## Screening crystals that contain hafnium for a chosen effective electron mass

We search 16 crystals that contain hafnium for one with an effective electron mass of 0.76 mₑ, within 0.05 mₑ. Each candidate is calculated separately with PBE in VASP 6.6.1.

Here is the band gap of each candidate, taken from earlier calculations.

| candidate | structure | band gap (eV) |
|---|---|---|
| HfGeO3 | cubic perovskite | 1.440 |
| Ba2SrHf2TiO9 | Cmmm | 2.500 |
| HfSiO4 | P-42_1m | 3.151 |
| Sr2ZrHfO6 | Pmma | 3.747 |
| HfCd2PbO6 | I4/m | 0.628 |
| Zr4HfO10 | R-3m | 3.342 |
| SrHfTiPbO6 | Pmmm | 2.280 |
| HfTiSe4 | P2_1/m | 0.334 |
| MgHfTa2O8 | P2 | 3.901 |
| BaSrZrHfO6 | F-43m | 3.401 |
| HfGe3O8 | Cmmm | 1.585 |
| Hf2SiGe3N8 | Pm | 1.829 |
| LiHf2BiO6 | C2/m | 3.246 |
| HfSiGe2O8 | P3 | 3.568 |
| HfSiGe2O6 | P4/mmm | 1.115 |
| HfO2 | fluorite | 3.798 |

In crystals that contain hafnium, a larger effective electron mass mostly goes with a larger band gap, according to earlier results. This guides the search.

The search begins with BaSrZrHfO6. The result is 0.50 mₑ. Too low. Next is MgHfTa2O8, whose band gap is larger, at 3.901 eV. The result is 1.35 mₑ. The linear estimate is a band gap of about 3.554 eV. The closest remaining candidate is HfSiGe2O8, at 3.568 eV, which gives 0.71 mₑ. This is the crystal we wanted. We stop here.